Which of 10 crystals of space group P4/mmm that contain niobium has a maximum zone-centre phonon frequency without LO shift of 215.3 cm⁻¹, within 20.0 cm⁻¹? The candidates are calculated one by one with PBEsol in VASP. The table below gives, for each candidate, the mean nearest-neighbour distance from earlier calculations.

| candidate | mean nearest-neighbour distance (Å) |
|---|---|
| TaNbSi4 | 2.67 |
| NbAl2Ru3 | 2.62 |
| MgNbPt2 | 2.77 |
| Sr2TiNbO6 | 2.12 |
| TaNb3 | 2.83 |
| NbGaPb2O6 | 2.11 |
| NbMo2 | 2.74 |
| NbMo5 | 2.72 |
| SrCaNb2O6 | 2.16 |
| NbCu2Pt | 2.65 |

Within crystals of space group P4/mmm that contain niobium, earlier results show a lower maximum zone-centre phonon frequency without LO shift mostly accompanying a larger mean nearest-neighbour distance, which guides the selection.

For MgNbPt2, the first candidate, the calculated maximum zone-centre phonon frequency without LO shift is 299.8 cm⁻¹. The result lies above the target. Moving to a larger mean nearest-neighbour distance, the next candidate is TaNb3, at 2.83 Å, and it gives 217.0 cm⁻¹. For TaNb3, the value of 217.0 cm⁻¹ falls within the tolerance, which concludes the search after two runs.